Search over strain along [100] under uniaxial stress for a target volume per atom in HfO2 (P4_2/mnm)

The target is a volume per atom of 12.271 Å³ for HfO2 (P4_2/mnm), within 0.005 Å³. To find the strain along [100] under uniaxial stress that gives it, runs with PBEsol in VASP were made. Runs are restricted to -3, -2, -1 and 0 %, and no intermediate settings can be computed.

A first run at 0 % results in 12.336 Å³. So far the value is too high. Since stretching a crystal usually gives it more volume, the next setting lies on the side that corrects this, and -1 % gives 12.305 Å³.

According to a straight line through the last two runs, about -2.1 % should meet the target. The run at -2 %, the closest setting, gives 12.272 Å³. That is close enough to 12.271 Å³, so the search stops after three runs.